**A search for a given density among crystals that contain lutetium**

In this exercise, the density of 12 crystals that contain lutetium is calculated one at a time with MACE-MPA-0 in MACE until one comes within 0.09 g/cm³ of 6.15 g/cm³.

The following table gives the mean atomic mass, which is known in advance for all candidates:

```
candidate,structure,mean atomic mass (u)
La2LuYO6,P3m1,63.77
Lu2Al2SiGe,Imm2,84.10
LuYO3,cubic perovskite,62.37
LuScGa2O6,Cm,45.54
LuTaSi2O8,I-4,45.01
LuTaGe2O6,Fm-3m,59.72
LuInO3,C2/m,67.56
NaLu2AgO4,I-4m2,68.10
Ba2LuSbO6,Fm-3m,66.74
LuTiSeO6,P312,44.20
Lu4HfSe4O4,C2/m,96.79
LuZnAlPd,F-43m,93.44
```

To pick the next candidate, we use a trend seen in earlier results for crystals that contain lutetium: a higher mean atomic mass mostly comes with a higher density.

Starting with La2LuYO6, the result is 7.12 g/cm³.

Too high. A lower mean atomic mass is needed, so LuTaSi2O8 (45.01 u) is next, giving 7.48 g/cm³.

Contrary to the rule of thumb, the result for LuTaSi2O8 lies further from the target, which shows that mean atomic mass is not all that matters. We carry on. With the value above the target, LuTiSeO6 is chosen for its lower mean atomic mass of 44.20 u. It yields 6.11 g/cm³.

That is within the tolerance, so this crystal is the answer, found after three runs.